Locating the share of Bi replaced by Sb that sets the volume per atom of GaInBiAs (R3m)

The aim was to find the share of Bi replaced by Sb that brings the volume per atom of GaInBiAs (R3m) to 29.078 Å³, within 0.070 Å³. The calculations used PBEsol in the unnamed plane-wave code. The accessible settings are restricted to 0, 25, 50, 75 and 100 %.

The initial run at 75 % resulted in 28.759 Å³.

Since one run alone gives no direction and the value was too low, a second run followed at 100 %. It yielded 28.401 Å³.

From the last two runs, a linear estimate puts the target at about 53 %. The run at the nearest setting, 50 %, yielded 29.121 Å³.

This lies within the tolerance of the target value. No further runs are needed.